We search 17 crystals that contain strontium for an effective electron mass of 0.373 mₑ, within 0.020 mₑ. One candidate is calculated at a time, with PBEsol in CP2K 2026.2. The table lists the minimum direct gap of each candidate from earlier calculations.

| candidate | minimum direct gap (eV) |
|---|---|
| SrTi2GeO6 (P4/mmm) | 2.088 |
| Ba3SrTaNbO9 (P3m1) | 3.103 |
| SrTi2PbO6 (P4/mmm) | 2.046 |
| Ba2SrTi3O9 (Pm) | 2.312 |
| BaSrHf2O6 (R3m) | 3.595 |
| Sr2H3NO6 (P-62m) | 3.188 |
| Sr4GeSnO8 (C2/m) | 2.349 |
| BaSrTi2O6 (I4mm) | 1.826 |
| SrZrO3 (Amm2) | 3.627 |
| Ba2SrTi3O9 (Amm2) | 2.370 |
| Sr2MgSO6 (Fm-3m) | 1.676 |
| Sr3HfTi2O9 (Cmmm) | 2.480 |
| SrCaSn2O6 (Amm2) | 2.111 |
| SrSnPCl (R3m) | 1.213 |
| SrGeCO (P3m1) | 1.424 |
| SrAg2S2 (I4_1/amd) | 1.925 |
| BaSrZrHfO6 (P4/nmm) | 3.338 |

In earlier results for crystals that contain strontium, the minimum direct gap and the effective electron mass mostly rise together. A larger minimum direct gap points to a larger effective electron mass. This guides the search.

1. First we calculate Sr2H3NO6. The effective electron mass is 2.313 mₑ.
2. The result is above the target. Next is SrSnPCl, whose minimum direct gap is smaller, at 1.213 eV. It gives 0.223 mₑ.
3. A linear estimate from the last two results gives a minimum direct gap of about 1.355 eV. The closest remaining candidate is SrGeCO, at 1.424 eV. The result is 0.148 mₑ.
4. The result for SrGeCO does not follow the rule of thumb. So minimum direct gap does not explain everything. The search continues. Since the value is too low, I chose BaSrTi2O6, with a minimum direct gap of 1.826 eV, which is larger. The result is 0.560 mₑ.
5. The last two results give a linear estimate: a minimum direct gap of about 1.644 eV. Of the candidates left, Sr2MgSO6 is closest, at 1.676 eV. It gives 0.384 mₑ.

The search is complete. This is the crystal it was looking for.